A target uniaxial stress of −6.2 GPa, with a tolerance of 0.6 GPa, is set for TiAlMo6 (Pm-3). The required strain along [111] under uniaxial stress is located by calculations with PBE in VASP 6.6.1. Runs are restricted to -3, -1.5, +1.5 and +3 %.

The initial calculation is performed at +3 % and yields 5.7 GPa. The value obtained so far is too high. Since more stretching needs more tensile stress, −1.5 % was run next, and −3.0 GPa was obtained.

A linear estimate from the last two runs places the target at about −3.2 %. The run is made at −3 %, the nearest available setting, and gives −6.1 GPa. The target of −6.2 GPa is thereby met within the tolerance. No further runs are needed.